### Selecting one of the crystals of three elements by its density

Which of 13 crystals of three elements has a density of 12.308 g/cm³, within 0.400 g/cm³? To answer this, I calculated the density of one candidate after another with PBEsol in VASP 6.6.1. I used the already known mean atomic masses of the candidates, collected in the following table.

| candidate | structure | mean atomic mass (u) |
|---|---|---|
| La2SeS | P4/mmm | 97.21 |
| PtRhO4 | Cmmm | 60.33 |
| Ga5Sb3P2 | Imm2 | 77.58 |
| Ge5Pb4C | R3m | 120.40 |
| Li8PtO6 | R-3 | 23.11 |
| FeIr2Sn | Heusler | 139.75 |
| CrFeBi2 | P-3m1 | 131.45 |
| InAu2Pd | Pmmm | 153.79 |
| Fe2NiPt | Pmm2 | 91.37 |
| RbKO | P4/nmm | 46.85 |
| Al2Cd3Pt3 | Pmm2 | 122.05 |
| MnNi2Sb | P6_3/mmc | 73.52 |
| MnCoAs4 | P2/m | 68.93 |

I picked the next candidate using a trend seen in earlier results for crystals of three elements, where those with a higher mean atomic mass mostly also have a higher density. The density of MnNi2Sb, the first candidate, is 8.682 g/cm³. To raise the result, I turned to Ge5Pb4C, which has a higher mean atomic mass of 120.40 u. Its result is 7.243 g/cm³. The result for Ge5Pb4C moved away from the target, contrary to the rule of thumb, so the mean atomic mass is clearly not the only factor. I continued the search from here. Since the result falls short of the target, the next candidate has a higher mean atomic mass. I took InAu2Pd (153.79 u) and obtained 14.997 g/cm³. A linear estimate from the last two points gives a mean atomic mass of about 142.21 u, so I chose FeIr2Sn, whose mean atomic mass of 139.75 u is the nearest among the remaining candidates. This gives 15.474 g/cm³. Contrary to expectation, FeIr2Sn ends up further from the target, a reminder that the mean atomic mass is not all that counts. I continued from this point. Since the result exceeds the target, the next candidate has a lower mean atomic mass. I took Al2Cd3Pt3 (122.05 u) and obtained 12.370 g/cm³. With this result, the crystal meets the target value 12.308 g/cm³, and no further candidates were needed.